This workflow looks for the biaxial strain in the (001) plane that brings the density of HfNiSi (half-Heusler) to 9.026 g/cm³, allowing a deviation of 0.040 g/cm³, and answers the question with PBEsol calculations in CP2K 2026.2. Runs are possible only at the following settings: -3, -1.5, 0, +1.5 and +3 %.

The initial run is made at 0 % and returns 9.374 g/cm³. The latest result is too high. The next setting is taken from the side indicated by the fact that stretching a crystal usually lowers its density, so the search proceeds to +1.5 %, where the value is 9.188 g/cm³. Following a straight line through the previous two runs, the target should lie near +2.8 %. The nearest setting that can be used is +3 %, and it yields 9.003 g/cm³. This result lies within the tolerance around the target of 9.026 g/cm³, so the search stops here after three runs.